Mean nearest-neighbour distance of FeNi (C2/m) as a function of biaxial strain in the (001) plane

This entry determines the biaxial strain in the (001) plane at which FeNi (C2/m) attains a mean nearest-neighbour distance of 2.443 Å, within a tolerance of 0.003 Å. The calculations use PBEsol and were run in VASP. The available settings are restricted to -1.5, -0.75, 0, +0.75 and +1.5 %, and no intermediate values can be computed.

Starting at 0 %, one obtains 2.425 Å.

The next run uses +0.75 % and gives 2.443 Å. This setting was chosen because the value so far was too low, and stretching a crystal usually moves its atoms apart. This result agrees with the target of 2.443 Å within the tolerance, and the search ends after two runs.